For GaIn3N4 (P3m1), which biaxial strain in the (0001) plane brings the density to 6.663 g/cm³, within 0.010 g/cm³? We calculate it with CHGNet 0.3.0, using the chgnet package. Any run has to use one of -2, -1, 0, +1 and +2 %. Settings in between are not available.

Starting from 0 %, we obtain 6.516 g/cm³. The current value is too low, and stretching a crystal usually lowers its density. So the next run uses -1 %. The result is 6.589 g/cm³. Drawing a line through the last two points puts the target near -2.0 %. We take -2 %, the closest option, and get 6.663 g/cm³. The result matches 6.663 g/cm³ within the tolerance, which ends the search after three runs.

The following table puts the runs described above side by side, in the sequence they were made.

```
strain (%)	density (g/cm³)
0	6.516
-1	6.589
-2	6.663
```